## Finding a crystal with a target formation energy among crystals of space group Imma that contain carbon

Among 9 crystals of space group Imma that contain carbon, the goal is a formation energy of -0.3451 eV/atom, within 0.0500 eV/atom. Candidates are calculated individually with PBEsol using GPAW 26.7.0. The table below lists the mean nearest-neighbour distance of each candidate, as known from earlier calculations.

```
candidate	mean nearest-neighbour distance (Å)
ZrTaC2	2.2515
ZrHfC2	2.3167
SiGeC	2.0314
Hf4SiC	2.3295
TiTaC2	2.1817
Ti4SiC	2.1794
Si2C	1.8184
TaNbC2	2.2171
Zr4SiC	2.3398
```

To choose the next candidate, it helps that for crystals of space group Imma that contain carbon a larger mean nearest-neighbour distance has mostly gone with a lower formation energy in earlier results. Starting with ZrTaC2, the calculated formation energy is -0.8426 eV/atom. That is too low, so the next candidate should have a smaller mean nearest-neighbour distance: SiGeC, with 2.0314 Å. It gives 0.6909 eV/atom. Drawing a straight line through the last two points, the target corresponds to a mean nearest-neighbour distance near 2.1801 Å. The nearest remaining crystal is Ti4SiC (2.1794 Å), which gives -0.3126 eV/atom. This crystal matches the target within tolerance, which ends the search.